## Looking among crystals of space group Imm2 that contain phosphorus for one with a given band gap

Out of 15 crystals of space group Imm2 that contain phosphorus, which one has a band gap of 0.302 eV within 0.060 eV? Candidates are calculated one at a time with PBE in Quantum ESPRESSO 7.5 to answer this. The mean atomic mass is already known for every candidate and is listed below.

| candidate | mean atomic mass (u) |
|---|---|
| In5SbP4 | 82 |
| Al2SbAs2P | 59 |
| Al2BAs2P | 41 |
| B3PN2 | 15 |
| Al6GaAs6P | 51 |
| Ga5SbP4 | 59 |
| Nb3AsP2 | 69 |
| Al7Sb4P3 | 55 |
| In7Sb4P3 | 99 |
| GaIn3AsP3 | 73 |
| Ga5AsP4 | 55 |
| In5AsP4 | 77 |
| Ga7Sb4P3 | 76 |
| Al2GaP2N | 33 |
| AlGa4P5 | 46 |

Among crystals of space group Imm2 that contain phosphorus, earlier results indicate that a higher mean atomic mass usually goes with a smaller band gap. That trend is used to guide the search.

For the first candidate, Al2BAs2P, the calculated band gap is 0.563 eV. Being too high, this calls for a candidate with a mean atomic mass that is higher. Al6GaAs6P, at 51 u, gives 1.406 eV. The result for Al6GaAs6P moved away from the target, against the rule of thumb, so the mean atomic mass is evidently not all that matters. The search continues regardless. Being too high, this calls for a candidate with a mean atomic mass that is higher. In7Sb4P3, at 99 u, gives 0.000 eV. From a straight line through the last two points, the target should lie at a mean atomic mass of around 89 u. In5SbP4, at 82 u, is the closest of those left and gives 0.000 eV. Being too low, this calls for a candidate with a mean atomic mass that is lower. GaIn3AsP3, at 73 u, gives 0.292 eV. This is the crystal we were looking for, so the search stops here.